I searched 10 crystals that contain sulfur for one with a volume per atom of 14.85 Å³, allowing 0.40 Å³ either way. The volume per atom of each candidate came from a separate RPBE calculation in GPAW. What we did know from the start is the mean atomic mass of each crystal:

```
candidate    structure  mean atomic mass (u)
SnS               Cmmm                    75
HgS          rock salt                   116
HgS        zinc blende                   116
BeS        zinc blende                    21
ScS          rock salt                    39
SnS          CsCl type                    75
MgS           wurtzite                    28
CdS        zinc blende                    72
BaS          rock salt                    85
ZnS        zinc blende                    49
```

Among crystals that contain sulfur, a higher mean atomic mass has mostly gone with a larger volume per atom in earlier results. I used that to guide the choice. Starting with CdS, the calculated volume per atom is 27.14 Å³. This is more than the target, which points toward a lower mean atomic mass. BeS, with 21 u, gives 14.95 Å³. This crystal is the answer, since its result is within the tolerance of the target.